Matching a target elastic constant C12 within a set of crystals that contain lanthanum

This page tracks a search through 14 crystals that contain lanthanum for an elastic constant C12 of 136 GPa within 4 GPa, with each candidate calculated separately in Quantum ESPRESSO 7.5 at the PBE level. We start from the formation energy of each candidate, which earlier calculations provide, as shown in the following table.

```
candidate,formation energy (eV/atom)
NaLaAsI (P4/mmm),-1.2664
LaPb3 (Cu3Au type),-0.4481
SrLa2In (Heusler),-0.1219
LaTl3 (Cu3Au type),-0.3411
La3AlC (Pm-3m),-0.2079
NaLaPI (P4/mmm),-1.2415
NaLaO2 (I4_1/amd),-2.6614
LaIn3 (Cu3Au type),-0.4898
La2AlBiO6 (R-3),-2.6605
La2Si2O7 (Fd-3m),-2.8333
NaLaSbI (P4/mmm),-1.1779
LaLuO3 (P3m1),-3.4453
La3AlGe (Pm-3m),-0.0980
LaHg (CsCl type),-0.5017
```

Since earlier results for crystals that contain lanthanum show that those with a higher formation energy mostly have a lower elastic constant C12, we let the formation energy guide which candidate comes next.

The first candidate is NaLaPI, and its elastic constant C12 comes out as 43 GPa.

Below target. The next choice is La2Si2O7, with a lower formation energy of -2.8333 eV/atom. Its result is 137 GPa.

This is the crystal we were looking for, so the search ends here, after two runs.